From 13 crystals of space group P4/mmm, a crystal is to be identified whose mean nearest-neighbour distance is 2.2819 Å, within 0.0400 Å. The mean nearest-neighbour distance is obtained one candidate at a time from MACE-MPA-0 calculations in MACE 0.3.16.

The mean atomic mass is known for every candidate and is given in the following table.

<table>
<tr><th>candidate</th><th>mean atomic mass (u)</th></tr>
<tr><td>Sr2TiZnO6</td><td>38.4</td></tr>
<tr><td>Ba2SrTi3O9</td><td>43.3</td></tr>
<tr><td>BaCa2PbS</td><td>91.3</td></tr>
<tr><td>BaZr3O6</td><td>50.7</td></tr>
<tr><td>KScSn2O6</td><td>41.7</td></tr>
<tr><td>Ca2TiSnO6</td><td>34.3</td></tr>
<tr><td>TaWSi4</td><td>79.5</td></tr>
<tr><td>FeCo6Pt</td><td>75.6</td></tr>
<tr><td>FeNi</td><td>57.3</td></tr>
<tr><td>Mn6ZnHgCN</td><td>62.2</td></tr>
<tr><td>Sr2TaRuO6</td><td>55.3</td></tr>
<tr><td>Cs2SnPbCl6</td><td>80.4</td></tr>
<tr><td>MgCu3O4</td><td>34.9</td></tr>
</table>

Since earlier results for crystals of space group P4/mmm show that a higher mean atomic mass mostly accompanies a larger mean nearest-neighbour distance, this relation serves as a guide in choosing among the candidates.

The first candidate is FeNi, whose mean nearest-neighbour distance comes out as 2.5086 Å. The result lies above the target. The next choice is therefore Ba2SrTi3O9, whose mean atomic mass of 43.3 u is lower. Its result is 2.1552 Å. The last two results, joined by a straight line, point to a mean atomic mass of about 48.3 u. The nearest candidate left is BaZr3O6 (50.7 u), which gives 2.2593 Å. This crystal is therefore the one sought, and the search ends.